**Screening crystals of space group P2_1/c for a target band gap**

This search aims to find which of 9 crystals of space group P2_1/c reaches a band gap of 4.271 eV, to within 0.200 eV. The calculations use GLLB-SC in GPAW 26.7.0, one crystal after another. The structures themselves were not optimized in this step but had already been relaxed with HSE06+D3.

What is known beforehand is the mean atomic mass of each crystal, listed in the table below.

```
candidate	mean atomic mass (u)
ZnH6C2	10.61
H3SeC4	16.25
HC5SIO	26.22
SiS2	30.74
GeSeS	61.22
GeSe2	76.86
HgH6C2	25.63
GeS2	45.58
MgH6C2	6.04
```

Earlier results for crystals of space group P2_1/c offer a useful guide: among them, a higher mean atomic mass mostly goes with a smaller band gap. That pattern shapes the choice of which candidate to try. The first candidate is GeSeS, and its band gap comes out at 3.026 eV. That is too low, so the next candidate should have a lower mean atomic mass: SiS2, with 30.74 u. It gives 5.509 eV. On a linear estimate from the last two results, the target lies at a mean atomic mass near 45.94 u. GeS2, with 45.58 u, is the closest of the remaining crystals and gives 4.322 eV. The result sits close enough to the target to settle the matter, and the search ends with this crystal after three runs.